At which strain along [001] under uniaxial stress does the density of MgZnO2 (Pmmn) reach 5.216 g/cm³, within 0.005 g/cm³? This was determined with r2SCAN calculations in VASP. Runs are restricted to 0, +1.2, +2.4 and +3.6 %.

The first run, at 0 %, gives 5.308 g/cm³.

The value obtained so far is too high. Since stretching a crystal usually lowers its density, the next run uses +1.2 %, which gives 5.277 g/cm³.

A straight line through the last two runs reaches the target at about +3.6 %. The nearest available setting is +3.6 %, which gives 5.215 g/cm³.

This lies within the tolerance, so the search ends here.